We look for the biaxial strain in the (001) plane at which PtRu3 (Imm2) has a density of states near the Fermi level of 1.15 states/eV per atom. A deviation of up to 0.01 states/eV per atom is accepted. The calculations use PBEsol in VASP. We can run calculations at the following settings only: 0, +0.75, +1.5 and +2.25 %.

At 0 %, the first run gives 1.06 states/eV per atom.

The first run was made at a setting at one end of the range, and its value was too low, so only settings on one side remain. The next run therefore uses +1.5 %, which gives 1.12 states/eV per atom.

A straight line through the two latest runs suggests about +2.25 %. The run is made at +2.25 %, the closest available setting. It gives 1.15 states/eV per atom.

This value is close enough to 1.15 states/eV per atom. The search ends after three runs.